We are given 13 crystals that contain nickel and wish to find one whose effective hole mass lies within 0.060 mₑ of 1.138 mₑ. The effective hole mass is computed for a single candidate at a time, with PBE in GPAW. The table below gives the band gap of each candidate, taken from earlier calculations.

| candidate | structure | band gap (eV) |
|---|---|---|
| Ni4SiGeO8 | F-43m | 0.820 |
| ZrTiNi2Sn2 | P-4m2 | 0.465 |
| Zr3TiNi4Sn4 | P-43m | 0.480 |
| HfNiSi | half-Heusler | 0.695 |
| Na2NiCl4 | Pbam | 1.170 |
| TiNiSn | half-Heusler | 0.450 |
| MgNiO2 | P3m1 | 0.702 |
| TiNiSi | half-Heusler | 0.756 |
| HfNiGe | half-Heusler | 0.581 |
| Hf2NiPtSn2 | R3m | 0.556 |
| TiNiGe | half-Heusler | 0.644 |
| ZrNiGe | half-Heusler | 0.696 |
| ZnNiC2O6 | R-3 | 1.719 |

In earlier results for crystals that contain nickel, those with a larger band gap have mostly had a larger effective hole mass, so we choose candidates with this in mind.

1. For the first candidate, Na2NiCl4, we obtain an effective hole mass of 2.305 mₑ.
2. Too high, so a smaller band gap is wanted. We take Zr3TiNi4Sn4 (0.480 eV), which yields 0.693 mₑ.
3. A straight line through the last two results puts the target at a band gap of about 0.670 eV. Of the candidates left, HfNiSi (0.695 eV) comes nearest, and it gives 0.676 mₑ.
4. The result for HfNiSi moved away from the target, against the rule of thumb, so the band gap is not all that counts. The search goes on. Since the value is too low, we choose Ni4SiGeO8, with a larger band gap of 0.820 eV, and obtain 1.605 mₑ.
5. Drawing a straight line through the two most recent results, we expect the target near a band gap of 0.757 eV. The closest remaining candidate is TiNiSi, at 0.756 eV, which yields 1.105 mₑ.

This is the crystal we were looking for, so the search ends here.